This section records a search among 9 crystals that contain germanium for one with a minimum direct gap of 4.426 eV, with a tolerance of 0.100 eV. Candidates are calculated one after another with DD-r2SCANH using VASP 6.6.1. Each structure had first been relaxed with HSE06.

For every candidate, the mean atomic mass is known in advance:

| candidate | mean atomic mass (u) |
|---|---|
| SiGe (zinc blende) | 50 |
| Mg2GeO4 (I-42d) | 26 |
| GeSe2 (I-42d) | 77 |
| Ge3N4 (P6_3/m) | 39 |
| Ge2Bi2O7 (Fd-3m) | 61 |
| Al2GeSe (I-42d) | 51 |
| CdGeP2 (I-42d) | 62 |
| Nb2Co2SiGe (P-4m2) | 67 |
| SiGe6O8 (F-43m) | 39 |

Earlier results for crystals that contain germanium show that those with a higher mean atomic mass mostly have a smaller minimum direct gap. This trend, which holds for crystals that contain germanium, guides the choice of candidates.

First, CdGeP2 is calculated, giving a minimum direct gap of 1.632 eV. Too low, so the search moves to a lower mean atomic mass. Ge3N4, at 39 u, yields 4.385 eV. Being within the tolerance, this crystal satisfies the search, and no further candidates are examined.